**Matching a target change in volume per atom across point defects in crystals that contain gold**

Which of 9 point defects in crystals that contain gold has a change in volume per atom of 0.4 %, within 0.1 %? We calculate the change in volume per atom one candidate at a time with LDA in GPAW 26.7.0. The table below lists the distance to the site's neighbours of each candidate from earlier calculations.

| candidate | crystal structure | defect | mean distance to neighbours (Å) |
|---|---|---|---|
| AgAuF4 | I4/mcm | Na-doped, cell of 24 atoms | 2.3844 |
| Ti3Au | Pm-3n | 16.7% Hf | 2.9474 |
| AgAuPd4Sn4 | Pm | 12.5% Sb | 2.8690 |
| Hf2Al3Au | R-3m | 25% Zr | 3.0946 |
| AuSn | NiAs type | 25% Cu | 2.6749 |
| Cu2AuBi3 | P-3m1 | 25% Li | 2.8216 |
| AgAu2Sn | P-6m2 | Bi-doped, cell of 32 atoms | 2.8586 |
| Y3Au3Sb4 | I-43d | 16.7% Hg | 2.9317 |
| Ba2AgAuBi2 | P-6m2 | Pb-doped, cell of 24 atoms | 3.0064 |

Among point defects in crystals that contain gold, a larger distance to the site's neighbours mostly goes with a larger change in volume per atom, according to earlier results. This guides which candidate we try.

The first candidate is Na-doped AgAuF4, and its change in volume per atom comes out as -1.0 %. The value falls short, and AuSn with 25% Cu (distance to the site's neighbours 2.6749 Å, which is larger) comes next, giving -5.2 %. Contrary to the rule of thumb, the value for AuSn with 25% Cu lies further off, so the distance to the site's neighbours is not the whole story. Since the value is too low, we try Hf2Al3Au with 25% Zr, which has a larger distance to the site's neighbours (3.0946 Å). It gives 0.5 %. The search therefore ends with this crystal as the one we are looking for.